Which of 11 crystals that contain bismuth has a minimum direct gap of 0.6 eV, within 0.1 eV? The minimum direct gap is calculated with PBE+D3 in Quantum ESPRESSO, one candidate at a time. The structures used here are those relaxed with r2SCAN+D3(BJ). The table gives the mean atomic mass, already known, for every candidate.

| candidate | structure | mean atomic mass (u) |
|---|---|---|
| Bi2Se3 | R-3m | 130.97 |
| Zn3Bi2S2Cl8 | C2/m | 64.12 |
| Cd3Bi2S2Cl8 | C2/m | 73.53 |
| LiBiSCl2 | Cmcm | 63.78 |
| Hg3Bi2S2Cl8 | C2/m | 91.16 |
| AgBiSCl2 | Cmcm | 83.96 |
| BiSbTeSe2 | R3m | 123.26 |
| Bi2Sb4Te9 | P-3m1 | 136.89 |
| Bi2Te2Se | R-3m | 150.43 |
| Mg3Bi2S2Cl8 | C2/m | 55.91 |
| CuBiSCl2 | Cmcm | 75.10 |

Earlier results for crystals that contain bismuth show that a higher mean atomic mass mostly goes with a smaller minimum direct gap. This guides the choice among the candidates. First candidate: Bi2Te2Se, giving 0.3 eV. Too low, hence a lower mean atomic mass. Bi2Se3, at 130.97 u, gives 0.3 eV. The result is too low, so BiSbTeSe2 follows, with a lower mean atomic mass of 123.26 u. It yields 0.5 eV. The result is within the tolerance, and this crystal is the one sought.